Which biaxial strain in the (111) plane gives Bi2O3 (Fd-3m) the volume per atom we want?

The goal is to find the biaxial strain in the (111) plane that brings the volume per atom of Bi2O3 (Fd-3m) to 17.68 Å³, with a tolerance of 0.02 Å³. Each run is a rev-vdW-DF2 calculation in VASP. The available runs cover -0.5, 0, +0.5 and +1 %, and no other settings.

The first run, at 0 %, gives 17.80 Å³.
We move to -0.5 %, since the value so far is too high and stretching a crystal usually gives it more volume. This run gives 17.68 Å³.
The result is within the tolerance, and the search is finished after two runs.